The question was at which biaxial strain in the (001) plane the maximum zone-centre phonon frequency without LO shift of GdBi2ClO4 (P4/mmm) reaches 560 cm⁻¹, within 2 cm⁻¹. I answered it with HSE06 calculations in the unnamed code. Keep in mind that the calculations can only be done at -3, -2, -1 and 0 %.

The first run, at 0 %, gave 550 cm⁻¹. Because the starting run was at the edge of the settings and fell short, the candidates narrowed to one side. Running −2 % gave 570 cm⁻¹.

Going by a straight line through the last two points, about −1.0 % should hit the target. The nearest setting, −1 %, gave 560 cm⁻¹. With that, the target of 560 cm⁻¹ is met within the tolerance, and the search is done.

All of the runs above are collected here in the order I ran them.

| strain (%) | max. phonon at Γ, no LO shift (cm⁻¹) |
|---|---|
| 0 | 550 |
| −2 | 570 |
| −1 | 560 |